I want the biaxial strain in the (0001) plane that brings the band gap of GaBP2 (R3m) to 0.63 eV, within 0.02 eV, and I find it through PBE+D3(BJ) calculations in VASP. The workflow only runs at a fixed set of settings, so I can choose among 0, +1, +2 and +3 % and no other values.

My first run is at 0 % and gives 0.37 eV. Because the first run, at the end of the range, gave a value that was too low, I could only move in one direction. I chose +1 % and obtained 0.51 eV. The straight line through the last two results crosses the target at about +1.9 %. At the nearest setting, +2 %, I get 0.62 eV. With that, the target is met and no further runs are needed.

The table below lists every run described above, in the order I made them.

```
strain (%)  band gap (eV)
0                    0.37
1                    0.51
2                    0.62
```